## Finding the strain along [001] under uniaxial stress at which ZrHfO4 (P-4m2) reaches a target uniaxial stress

At which strain along [001] under uniaxial stress does the uniaxial stress of ZrHfO4 (P-4m2) reach 2.01 GPa, within 0.40 GPa? I answer this with SevenNet-l3i5 calculations in SevenNet 0.13.0. Runs are available at -1.6, -0.8, +0.8 and +1.6 % and at no other settings.

Starting at +1.6 %, I get 3.45 GPa. My current result is too high, and more stretching needs more tensile stress. I therefore chose +0.8 % and obtained 1.79 GPa. It matches the target of 2.01 GPa within the tolerance. Search complete. An interpolation between the runs places exactly 2.01 GPa near +0.906 %.